The question is which of 11 crystals of three elements has a minimum direct gap of 1.429 eV, within 0.200 eV. I calculated the minimum direct gap for one candidate at a time, with GLLB-SC in GPAW. The structures were not relaxed with the method used here. That step was done with PBEsol. For all candidates, the mean atomic mass is known beforehand:

| candidate | mean atomic mass (u) |
|---|---|
| Al2GaN3 (I-4m2) | 28 |
| CsPbBr3 (Pnma) | 116 |
| NaSbSe2 (R-3m) | 76 |
| CdSeO3 (Pnma) | 48 |
| Ga3InO6 (Cm) | 42 |
| Sr2AsBr (R-3m) | 83 |
| Zn3CdS4 (P3m1) | 55 |
| TaNbO5 (P2_1/m) | 51 |
| ScGaO3 (C2/m) | 33 |
| YTaO4 (P2/c) | 56 |
| Al2GaSb3 (I-4m2) | 81 |

For crystals of three elements, earlier results link the two properties in opposite directions. Those with a higher mean atomic mass mostly have a smaller minimum direct gap. I picked candidates on that basis. The first candidate is Ga3InO6. Its minimum direct gap comes out as 3.875 eV. Too high, so I picked NaSbSe2, whose mean atomic mass is higher at 76 u. Its result is 1.663 eV. The last two results, on a straight line, reach the target at a mean atomic mass near 80 u. Among the candidates left, Al2GaSb3 is nearest with 81 u. It comes out at 1.294 eV. That matches the target of 1.429 eV. The search ends with this crystal, after three runs.